We search 11 crystals that contain magnesium for a maximum zone-centre phonon frequency without LO shift of 292.33 cm⁻¹. The tolerance is 20.00 cm⁻¹. Candidates are calculated one after the other with optB88-vdW in SIESTA.

Below, each candidate appears with its known mean atomic mass.

| candidate | structure | mean atomic mass (u) |
|---|---|---|
| Mg3Se2S | I-4m2 | 43.8 |
| Mg3HgTe4 | P-43m | 98.0 |
| LiMgPdSn | F-43m | 64.1 |
| MgCuPdSn | F-43m | 78.2 |
| MgCu | CsCl type | 43.9 |
| MgZnO2 | P-4m2 | 30.4 |
| Mg3CdTe4 | P-43m | 87.0 |
| Mg4SiSnO8 | F-43m | 26.6 |
| MgCN2 | R-3m | 16.1 |
| MgS | wurtzite | 28.2 |
| MgZnO2 | P3m1 | 30.4 |

For crystals that contain magnesium, mean atomic mass and maximum zone-centre phonon frequency without LO shift mostly move in opposite directions in earlier results. A higher mean atomic mass therefore suggests a lower maximum zone-centre phonon frequency without LO shift.

The first candidate is MgCN2. Its maximum zone-centre phonon frequency without LO shift comes out at 2080.31 cm⁻¹.

This is too high, so a crystal with a higher mean atomic mass is next: Mg3HgTe4, with 98.0 u. It gives 280.63 cm⁻¹.

This is the crystal sought. In total, two runs were made.